**Screening crystals that contain aluminium by their maximum zone-centre phonon frequency without LO shift**

We wish to identify which of 17 crystals that contain aluminium comes within 20.00 cm⁻¹ of a maximum zone-centre phonon frequency without LO shift of 604.22 cm⁻¹. Each candidate is calculated separately in UPET 0.3.1 with PET-OMat-S. For each candidate, the volume per atom is known from earlier calculations and is shown below.

| candidate | structure | volume per atom (Å³) |
|---|---|---|
| Al3Cu2Ag | Fmm2 | 15.2 |
| AlGaSbN | R3m | 18.4 |
| MgAlInO4 | R3m | 11.5 |
| Al3Pt | P4/mmm | 15.6 |
| Ti2AlW2C3 | P3m1 | 12.1 |
| KLaAl8 | C2/m | 22.2 |
| Al2Ga2SbN3 | P3m1 | 14.9 |
| Al3O4 | Fd-3m | 9.9 |
| Sc2AlSb3 | P-6m2 | 25.5 |
| Al3NiCu | I4mm | 13.5 |
| Al4CuPd | P4/mmm | 17.0 |
| Al3AuRu2 | P4/mmm | 14.4 |
| TiAl2W3C2 | P3m1 | 13.5 |
| AlInCu2Pt2 | P-6m2 | 14.9 |
| Sc2AlN3 | Imm2 | 13.2 |
| ZnAl2SnN4 | Pm | 12.2 |
| Al2InP2N | I-4m2 | 18.2 |

It helps to know a trend seen in earlier results for crystals that contain aluminium: a larger volume per atom usually comes with a lower maximum zone-centre phonon frequency without LO shift. We rely on this trend when picking candidates. To begin with, we calculate Al2InP2N and find a maximum zone-centre phonon frequency without LO shift of 471.59 cm⁻¹. This is too low, so we next choose a crystal with a smaller volume per atom: Al3Pt, whose volume per atom is 15.6 Å³. It gives 289.74 cm⁻¹. The result for Al3Pt has moved away from the target, contrary to the rule of thumb. This shows that the volume per atom is not the only factor that matters. Since the value is too low, the next candidate should have a smaller volume per atom. We take Al3O4 (9.9 Å³) and find 615.09 cm⁻¹. With this result we have found the crystal we were looking for, and no further candidates need to be examined.